Among 11 crystals of three elements, we look for a c-axis phonon-limited resistivity at 300 K of 80.6 μΩ cm, within 4.0 μΩ cm. One candidate at a time, r2SCAN calculations in the unnamed plane-wave code give the c-axis phonon-limited resistivity at 300 K. The following table gives the Drude plasma energy of the candidates, taken from earlier calculations.

| candidate | structure | Drude plasma energy (eV) |
|---|---|---|
| YAl2Si2 | P-3m1 | 4.728 |
| BaCuSn3 | I4mm | 4.672 |
| VW2N3 | R32 | 6.261 |
| TiNb2N3 | P-6m2 | 2.703 |
| V2GaC | R-3m | 4.075 |
| InAg2Au | P3m1 | 6.928 |
| ZrNbN | P3m1 | 3.081 |
| Nb2AlC | R3m | 4.849 |
| AuPdSn4 | P4/mmm | 6.877 |
| SrGa2Pt3 | P6/mmm | 5.765 |
| Al3NiCu2 | P4/mmm | 6.465 |

The choice of candidates follows earlier results for crystals of three elements, in which those with a higher Drude plasma energy mostly show a lower c-axis phonon-limited resistivity at 300 K.

We start with SrGa2Pt3, which gives 4.4 μΩ cm.

We need a higher result, so we take BaCuSn3, with a lower Drude plasma energy of 4.672 eV. The calculation gives 78.1 μΩ cm.

So this crystal is the one we look for, found after two runs.